The pressure at which the volume per atom of SiSnPbC (Cm) reaches 20.538 Å³, within 0.030 Å³, was determined from PET-MAD-S 1.6 calculations performed with UPET 0.3.1. The available settings are restricted to 0, 0.5, 1 and 1.5 GPa.

A first run at 0 GPa gave 21.244 Å³.

The value obtained so far was too high. Since pressure lowers the volume per atom, the search moved to 1 GPa, which gave 20.810 Å³.

A linear estimate from the previous two runs suggests 1.63 GPa. Accordingly, 1.5 GPa was chosen as the nearest available setting, yielding 20.557 Å³.

The target of 20.538 Å³ is thus met within the tolerance, and the search was concluded after three runs.